The question for O (P4_2/mnm) is at which pressure its extinction coefficient at 193 nm reaches 0.14, within 0.02. We are answering it with r2SCAN+D4 calculations in VASP. All geometries come from an earlier relaxation with HSE06+D3. We can carry out the calculations at 0, 2, 4, 6 and 8 GPa, and at no other settings.

The first run, at 0 GPa, gives 0.00. A value that is too low from the very end of the range narrows things down to one side. Our next run therefore used 2 GPa, and it returned 0.08.

Drawing a straight line through the last two results puts the target near 3.5 GPa. We ran the closest available setting, 4 GPa, and got 0.14. This is close enough to the target of 0.14, and we stop after three runs.

Here are all the runs so far, in the order they were made.

```json
[
  {"pressure (GPa)": 0, "extinction coefficient at 193 nm": 0.00},
  {"pressure (GPa)": 2, "extinction coefficient at 193 nm": 0.08},
  {"pressure (GPa)": 4, "extinction coefficient at 193 nm": 0.14}
]
```